# Finding the strain along [0001] under uniaxial stress that gives TiSiC2 (R3m) a target mean nearest-neighbour distance

Which strain along [0001] under uniaxial stress brings the mean nearest-neighbour distance of TiSiC2 (R3m) to 1.9232 Å, within 0.0009 Å? The answer is sought with PBEsol in VASP. Calculations are available only at the following settings: -1.6, -0.8, 0, +0.8 and +1.6 %.

We start at 0 % and obtain 1.9279 Å.

The value so far is too high. Since stretching a crystal usually moves its atoms apart, the next run moves to -0.8 %, which gives 1.9233 Å.

That falls within the tolerance, which ends the search. It took two runs in total.